Biaxial strain in the (001) plane as a control on the strain normal to the plane of W3Mo2N5 (Cm)

For W3Mo2N5 (Cm), the question is which biaxial strain in the (001) plane yields a strain normal to the plane of −0.870 % within 0.090 %. Calculations with r2SCAN, carried out in VASP, provide the answer. It should be kept in mind that the calculations were restricted to -1, -0.5, +0.5 and +1 %.

At −1 %, the initial run returns 0.977 %.

The current value is too high, and the physics offers a clear guide here: a crystal that is stretched in a plane usually gets thinner across it. Following this, the search turns to +0.5 %, where the value is −0.434 %.

The last two runs, joined by a straight line, point to roughly +0.96 %. At +1 %, the closest setting available, the value is −0.849 %.

That result is close enough to the target, so no further runs are needed. In total the search took three runs.